### Finding the biaxial strain in the (010) plane that gives Cd3Te2Se (Imm2) a chosen density

We seek the biaxial strain in the (010) plane at which Cd3Te2Se (Imm2) has a density of 5.80 g/cm³, within 0.01 g/cm³. The calculations use PBEsol in GPAW 26.7.0. The search is limited to the settings -1.5, -0.75, 0, +0.75 and +1.5 %.

First run: at 0 %, the value is 5.84 g/cm³. The value so far is too high. We know that stretching a crystal usually lowers its density. The next setting is therefore +1.5 %. It gives 5.75 g/cm³.

Draw a straight line through the last two points. It meets the target near +0.67 %. At +0.75 %, the closest setting, we get 5.80 g/cm³. This is within the tolerance. The search ends.